So, for LaYO3 (P3m1): which biaxial strain in the (0001) plane brings its density to 6.149 g/cm³, to within 0.010 g/cm³? We'll work it out with PET-OMat-S, using UPET 0.3.1. The runs are limited to -3.6, -2.4, -1.2 and 0 %, with nothing in between.

Starting at 0 %, we get 6.022 g/cm³. The value so far is too low, and we know that stretching a crystal usually lowers its density. That points us to -2.4 %, which gives 6.150 g/cm³. This is close enough to 6.149 g/cm³, within the tolerance, so the search is done after two runs. To hit 6.149 g/cm³ exactly, interpolation between the runs suggests about -2.38 %.